**The biaxial strain in the (100) plane needed for a given band gap of NaLiMg2F6 (Amm2)**

To find the biaxial strain in the (100) plane at which NaLiMg2F6 (Amm2) has a band gap of 8.425 eV within 0.030 eV, runs at several settings are calculated with r2SCAN in VASP. Calculations are available only at -2, -1, 0, +1 and +2 %.

Starting at -1 %, the result is 8.318 eV.
The value is too low, and a single run does not tell which direction to take, so a second run follows at -2 %, giving 8.442 eV.
This meets the target of 8.425 eV within the tolerance, which ends the search.
Between the runs, a value of exactly 8.425 eV would lie at roughly -1.86 %.